Among 11 crystals that contain indium, which one has an effective electron mass of 0.12 mₑ (within 0.01 mₑ)? We compute candidates singly with PBE in Quantum ESPRESSO.

We start from the band gap of the candidates, which earlier calculations provide and the following table shows.

```
candidate      structure  band gap (eV)
In2CdTe2Se2           C2          0.707
AlInS3               R32          1.272
YScIn2O6           P-3m1          2.021
Y2GaInN4           I-4m2          1.402
ScGaInN3          P2_1/m          1.458
GaInS3              C2/m          0.587
YSc2In2N5           R-3m          1.340
Na2AlInSi4O12         C2          4.226
ScAlIn2N4           P2/m          0.735
Sc2AlInN4           Pmmm          0.883
Sc3InN4             R-3m          0.691
```

For crystals that contain indium, earlier results link a larger band gap mostly to a larger effective electron mass. We pick candidates with this in mind. The first candidate is Na2AlInSi4O12, and its effective electron mass comes out as 0.45 mₑ. Since the value is too high, we choose YScIn2O6, with a smaller band gap of 2.021 eV, and obtain 0.33 mₑ. We need a smaller band gap and take ScAlIn2N4, with 0.735 eV. It returns 0.14 mₑ. A straight line through the last two results places the target at a band gap of about 0.600 eV. Among the remaining candidates, GaInS3 comes nearest, with 0.587 eV, and gives 0.12 mₑ. With this the target 0.12 mₑ is reached, and this crystal is our answer. The search uses four runs.